Using MACE 0.3.16 with MACE-MPA-0, we calculate the formation energy of 12 crystals that contain aluminium, one at a time, looking for a value of −1.6752 eV/atom within 0.0600 eV/atom. The table below lists the mean nearest-neighbour distance of every candidate, taken from earlier calculations.

```
candidate	mean nearest-neighbour distance (Å)
AlGa2InP4 (P3m1)	2.410
AlIn4Sb5 (R3m)	2.804
Mn6AlGaC2 (Fm-3m)	2.086
ScAl2GaO6 (P-3m1)	1.921
ThAlIr (P-62m)	2.812
LiCr4AlS8 (F-43m)	2.343
Al2InP3 (P3m1)	2.408
Sc3AlN4 (Pmmm)	2.174
ScAlN2 (P4/mmm)	2.166
ScAl6GaN8 (F-43m)	1.925
Al4CuRu (R-3m)	2.519
Al4Co2NiPt (P4/mmm)	2.503
```

Among crystals that contain aluminium, a larger mean nearest-neighbour distance has mostly gone with a higher formation energy in earlier results. This helps us decide which candidate to try.

The search begins with ScAl2GaO6, for which the result is −2.9706 eV/atom. To bring the value up, we pick a crystal with a larger mean nearest-neighbour distance: Al2InP3, at 2.408 Å. This gives −0.4673 eV/atom. A straight line through the last two results puts the target at a mean nearest-neighbour distance of about 2.173 Å. Of the remaining candidates, Sc3AlN4 comes nearest (2.174 Å), and it gives −1.6983 eV/atom. This is the crystal we were looking for, so the search stops here.